Among 11 films that contain mercury, we look for one with an ionisation energy of 5.211 eV, to within 0.030 eV. Each candidate is calculated in turn, with r2SCAN in VASP.

From earlier calculations we already know the mean nearest-neighbour distance of each candidate:

| candidate | crystal structure | film | mean nearest-neighbour distance (Å) |
|---|---|---|---|
| Cd2HgS3(11-20) | P3m1 | 6.2 Å | 2.49 |
| HgTe(110) | zinc blende | 6.9 Å | 2.80 |
| Zn2HgTe3(11-20) | P3m1 | 4.4 Å | 2.61 |
| ZnCdHgTe3(11-20) | P3m1 | 6.7 Å | 2.70 |
| CdHgTeS(11-20) | P3m1 | 4.4 Å | 2.54 |
| HgS(10-10) | wurtzite | 14.4 Å | 2.52 |
| CsYHgSe3(110) | Cmcm | 12.2 Å | 2.82 |
| HgSe(10-10) | P3_121 | 9.8 Å | 2.51 |
| Cd5HgS6(010) | Cm | 18.9 Å | 2.52 |
| CdHg2Te3(11-20) | P3m1 | 6.9 Å | 2.79 |
| ZnHgSeS(11-20) | R3m | 4.0 Å | 2.36 |

We can use a trend from earlier results. For films that contain mercury, the ionisation energy is mostly lower where the mean nearest-neighbour distance is larger.

The first candidate, Zn2HgTe3(11-20), comes out at 5.511 eV. Since the result is above the target, we pick CdHg2Te3(11-20), with a larger mean nearest-neighbour distance of 2.79 Å. Result: 5.213 eV. That matches 5.211 eV within the tolerance, so this crystal is our answer.